## Screening crystals of space group Pmm2 for one particular maximum zone-centre phonon frequency without LO shift

Here are 11 crystals of space group Pmm2. We want one whose maximum zone-centre phonon frequency without LO shift comes to 531.0 cm⁻¹, within 20.0 cm⁻¹. Candidates are calculated one after another with SevenNet-0 in SevenNet. We already know the mean atomic mass of all candidates. Here it is:

```
candidate    mean atomic mass (u)
NiCu5AgPt                    84.9
K2In2TeSO2                   62.4
GaIn7N8                      61.6
TiMoN2                       43.0
ZrHf2NbO8                    55.8
In4Ni6AuPd                   92.9
Ni3Cu3Sn2                    75.5
In3Cu2Au2Sn                 123.0
HfTiMo2N4                    59.3
Sr2ZrSnO6                    48.1
NaLiTa2O6                    48.8
```

Past calculations on crystals of space group Pmm2 point to a trend. A higher mean atomic mass mostly comes with a lower maximum zone-centre phonon frequency without LO shift. This guides the choice of candidates. The search opens with K2In2TeSO2. Its maximum zone-centre phonon frequency without LO shift is 365.5 cm⁻¹. This is below the target. A candidate with a lower mean atomic mass should help, and TiMoN2 has one, at 43.0 u. Its result is 523.0 cm⁻¹. The result falls within the tolerance. This is the crystal the search set out to find.